### Searching among crystals that contain boron for a chosen minimum direct gap

Which of 16 crystals that contain boron reaches a minimum direct gap of 7.13 eV, within 0.20 eV? To answer this, I computed the minimum direct gap of one candidate at a time with HSEsol in VASP 6.6.1. The structures used here had been relaxed with r2SCAN in advance.

The mean atomic mass of each candidate is already known and is listed in the table below.

```
candidate,mean atomic mass (u)
B2PN (P3m1),16.7
AlInBN3 (P3m1),32.4
B3SbAs2 (Imm2),50.7
In5BN6 (P3m1),55.7
B6AsP5 (Cm),24.6
Al2GaB3N6 (P3m1),20.0
InBP2 (P-4m2),46.9
ScAl3B4N8 (Pm),17.6
AlInB2N4 (P-4m2),27.4
Al2B3As5 (R3m),46.1
Al2B3N5 (R3m),15.6
MgB2C2 (Pnnm),14.0
BN (rock salt),12.4
AlGaBN3 (P3m1),24.9
AlBN2 (P3m1),16.5
LiPbBO4 (I-4),41.3
```

Earlier results for crystals that contain boron show that those with a higher mean atomic mass mostly have a smaller minimum direct gap. I used this trend to guide the choice of candidates. I began with AlGaBN3 and found a minimum direct gap of 4.74 eV. Since the result is below the target, the next candidate was BN, with a lower mean atomic mass of 12.4 u. This gave 7.24 eV. This crystal is therefore the one I was looking for.